The maximum zone-centre phonon frequency without LO shift of Si2Ge (P-3m1) depends on the biaxial strain in the (0001) plane. Target: 484.88 cm⁻¹, tolerance 0.60 cm⁻¹. Each run is a PBEsol calculation in Quantum ESPRESSO 7.5. Runs are possible at 0, +1.2, +2.4 and +3.6 % only.

Start at +3.6 %. Result: 477.29 cm⁻¹. Too low on the first run, which used an end setting. The remaining settings all lie on one side. Next: +2.4 %. Result: 481.16 cm⁻¹. A linear estimate puts the target near +1.2 %. The run at +1.2 %, the nearest available, gives 484.89 cm⁻¹. That meets the target of 484.88 cm⁻¹ within the tolerance. No further runs are needed.

For reference, each run is listed below in sequence.

| strain (%) | max. phonon at Γ, no LO shift (cm⁻¹) |
|---|---|
| 3.6 | 477.29 |
| 2.4 | 481.16 |
| 1.2 | 484.89 |